Which of the films that contain tin has the wanted ionisation energy

Question: which of 10 films that contain tin has an ionisation energy of 5.2 eV, within 0.1 eV? Method: SCAN in VASP 6.6.1, one candidate per run. The geometries used here come from an earlier relaxation with PBEsol. Earlier calculations provide these values of the band gap:

| candidate | crystal structure | film | band gap (eV) |
|---|---|---|---|
| Cd2SnO4(010) | – | 10 Å, Cd at the surface | 1.1 |
| SiGeSn2O8(010) | Cmm2 | 9.6 Å | 1.1 |
| Sn3Se2O4(001) | – | 8 Å, Se at the surface | 0.9 |
| SnO2(0001) | P3_221 | 10.4 Å | 2.1 |
| PtSnS4(110) | Imma | 10.2 Å | 0.8 |
| MgSnO3(0001) | R-3 | 18.8 Å | 3.5 |
| Sn2Pb3Te3Se2(010) | Imm2 | 12.5 Å | 0.6 |
| SnTe(001) | rock salt | 6.3 Å | 0.4 |
| GeSnO4(010) | P2_1/c | 9.3 Å | 2.2 |
| Sn2TeS(11-20) | R-3m | 4.3 Å | 1.3 |

The choice is guided by earlier results for films that contain tin. In these, a larger band gap mostly comes with a higher ionisation energy.

The first run is for Sn3Se2O4(001). Its ionisation energy is 6.2 eV. Too high. SnTe(001) is chosen next for its smaller band gap of 0.4 eV. The result is 3.8 eV. A straight line through the last two results puts the target at a band gap of about 0.7 eV. Of the candidates left, Sn2Pb3Te3Se2(010) comes nearest, with 0.6 eV. It gives 4.2 eV. The result is below the target. The next candidate should have a larger band gap. PtSnS4(110), at 0.8 eV, gives 6.1 eV. This search ends with no crystal found. It used four runs. The wanted band gap is expected between 0.6 eV and 0.8 eV, based on the results and the search rule. The candidates not yet computed all fall outside that range. The best result is 6.1 eV, obtained for PtSnS4(110).